The question is which of 11 crystals of three elements has an effective electron mass of 0.301 mₑ, within 0.020 mₑ. I calculate the effective electron mass with revPBE in FLEUR, one candidate at a time. These values use structures that I first relax with PBEsol. We already have the minimum direct gap for every candidate from earlier calculations. They are:

```
candidate          minimum direct gap (eV)
LaTeF (P4/nmm)                        0.57
CsNaF2 (P4/mmm)                       4.52
Li3Cl2F (I4/mmm)                      6.60
Mg3Sn2O5 (I4/mmm)                     1.33
Cu4SO (P-43m)                         1.17
ZnCdTe2 (P3m1)                        0.99
Si2SnC3 (I-4m2)                       1.75
In6AsP5 (P3m1)                        0.45
LiInO2 (P6_3/mmc)                     2.11
Mg4HfN4 (P-43m)                       2.82
Sc3In2N5 (C2/m)                       1.69
```

Among crystals of three elements, a larger minimum direct gap mostly goes with a larger effective electron mass, according to earlier results. That guides which candidate I try.

I start with Li3Cl2F, which gives 0.570 mₑ. Since the result lies above the target, I pick CsNaF2, whose minimum direct gap is smaller at 4.52 eV. It gives 0.538 mₑ. The value is too high. Next is LiInO2, with a smaller minimum direct gap of 2.11 eV, and it gives 0.334 mₑ. That is too high, so I take a crystal with a smaller minimum direct gap next: Si2SnC3, whose minimum direct gap is 1.75 eV. It gives 0.300 mₑ. This lies within the tolerance, so the search ends with this crystal after four runs.